Selection of a crystal from crystals of space group R-3 for a set band gap

The question addressed was which of 14 crystals of space group R-3 would have a band gap of 1.13 eV with a tolerance of 0.20 eV. Calculations with PBE in ABINIT were performed on one candidate at a time. The crystal structures had been relaxed beforehand with PBEsol. For all candidates, the mean atomic mass was available beforehand. The values are listed below.

| candidate | mean atomic mass (u) |
|---|---|
| ZnSiO3 | 28.3 |
| ScAl3O6 | 22.2 |
| Li8GeO6 | 14.9 |
| Sr6Li2SbAsO12 | 42.2 |
| ScInB2O6 | 27.7 |
| MgZrB2O6 | 23.3 |
| ZnSnBr6 | 82.9 |
| Na2MoSnO6 | 35.7 |
| YAl3O6 | 26.6 |
| Al3GaO6 | 24.7 |
| AlGaO3 | 28.9 |
| Li8SnO6 | 18.0 |
| Ir3WO8 | 74.0 |
| Al3InO6 | 29.2 |

Among crystals of space group R-3, a higher mean atomic mass had been found mostly to go with a smaller band gap in earlier results. The search made use of this trend.

The first calculation, for Li8GeO6, yielded 4.30 eV. As the value exceeded the target, the next candidate was Sr6Li2SbAsO12, whose mean atomic mass was higher at 42.2 u. The result was 3.21 eV. To lower the result, a candidate with a higher mean atomic mass was selected, namely Ir3WO8 (74.0 u). It gave 0.00 eV. The search ended without a match. The results so far, together with the rule that guided the search, placed the mean atomic mass of the wanted crystal between 42.2 u and 74.0 u, but none of the untried candidates had a mean atomic mass in that range. The closest result was that of Ir3WO8, at 0.00 eV.